Finding the share of Se replaced by Te at which LiGaSe2 (P-4m2) reaches a target maximum zone-centre vibration frequency

To find the share of Se replaced by Te at which the maximum zone-centre vibration frequency of LiGaSe2 (P-4m2) is 356 cm⁻¹, within 2 cm⁻¹, I ran a series of calculations with PBEsol in SIESTA 5.4.2. Runs are possible only at 0, 25, 75 and 100 %, so that is the set of settings to choose from.

At 75 %, the first calculation came out at 381 cm⁻¹. It was too high, and without a second point I had no idea which way to go, so I ran 0 % as well, giving 391 cm⁻¹.

That step went the wrong way, so I tried 100 %, on the other side, which gave 356 cm⁻¹. Since this lies within the tolerance, the search was complete after three runs.